# Search for a target electron affinity among films that contain chlorine

Among 12 films that contain chlorine, we seek one with an electron affinity of 3.3 eV within 0.1 eV. The electron affinity is calculated for one candidate at a time with PBEsol in GPAW.

The band gap of each candidate, known from earlier calculations, is listed below.

```
candidate	crystal structure	film	band gap (eV)
CdBiS2Cl(001)	Pnma	18.8 Å	0.94
Cs2TiCl6(111)	Fm-3m	17.6 Å	2.28
BaSrBiCl(110)	P4/mmm	6.6 Å	0.61
LiAgCl2(11-20)	R-3m	7.4 Å	2.52
Li4BrCl3(010)	C2/m	5.5 Å	4.34
Bi4PClO4(010)	C2/m	7.7 Å	1.01
Zn6As3BrCl2(10-10)	P31m	18.5 Å	0.20
LiInAsCl(11-20)	R3m	8.4 Å	1.57
RbGeCl3(100)	P2_1/m	16.4 Å	3.66
Na2CdCl4(010)	Pbam	5.9 Å	3.99
BaCl2(10-10)	–	14 Å, Cl at the surface	4.59
Cs2BrCl(11-20)	R-3m	10.0 Å	4.03
```

Within films that contain chlorine, a larger band gap has mostly been found together with a smaller electron affinity in previous results, and this observation informs which candidate is examined next.

The search starts with BaCl2(10-10), which gives 2.3 eV. The value lies below the target. The next candidate, LiAgCl2(11-20), has a smaller band gap of 2.52 eV and gives 3.3 eV. This crystal is therefore the one sought, and the search ends after two runs.